At which pressure does the lattice parameter a of NiPt2IrSi2 (R-3m) reach 3.346 Å within 0.008 Å? Determined by calculations with PET-MAD-S 1.6 in UPET 0.3.1. Only the settings 0, 2, 4 and 8 GPa are available for runs.

Run 1 at 4 GPa: 3.297 Å. It is known that pressure usually shortens the lattice parameters. With the value too low, this favours 2 GPa, which gives 3.331 Å. Correct direction but too small a step. Run at 0 GPa gives 3.371 Å. No setting meets the target of 3.346 Å. The neighbouring settings 0 GPa and 2 GPa bracket it, but neither is within tolerance. Closest is 2 GPa with 3.331 Å. A linear interpolation reaches the target at about 1.2 GPa.